Selecting from crystals of three elements for a required Debye temperature

The question here is which of 13 crystals of three elements has a Debye temperature of 570.34 K, within 20.00 K. We calculate the Debye temperature for one candidate at a time, using PBEsol in VASP.

Earlier calculations provide the mean nearest-neighbour distance of every candidate, as summarized in the following table.

```
candidate  structure  mean nearest-neighbour distance (Å)
BaAgBi      P6_3/mmc                                3.109
Hf2TaC3       I4/mmm                                2.246
Be2TeSe        P-4m2                                2.298
AuPdSn8         C222                                2.796
TaNbO5            Cm                                1.883
TaMoN2         P-6m2                                2.173
MgSiP2         I-42d                                2.322
Al5As2P3        Imm2                                2.387
SiGe2Sn         Pmm2                                2.487
Mg3H2Cl4      I4/mmm                                2.132
Mg6Se5S        P-62m                                2.670
LiScPd2       P4/mmm                                2.723
SiGe4Sn         P3m1                                2.460
```

In crystals of three elements, as earlier results show, the Debye temperature mostly decreases as the mean nearest-neighbour distance becomes larger. This served as our guide in the search.

The first candidate is LiScPd2, and its Debye temperature comes out as 329.82 K. Too low, so we move to a smaller mean nearest-neighbour distance. The candidate TaMoN2 has 2.173 Å and gives 612.91 K. A straight-line estimate through the latest two results gives a mean nearest-neighbour distance of about 2.256 Å. Of the candidates not yet calculated, Hf2TaC3 lies nearest, at 2.246 Å, and yields 582.37 K. That matches the target of 570.34 K, and the search stops after three runs.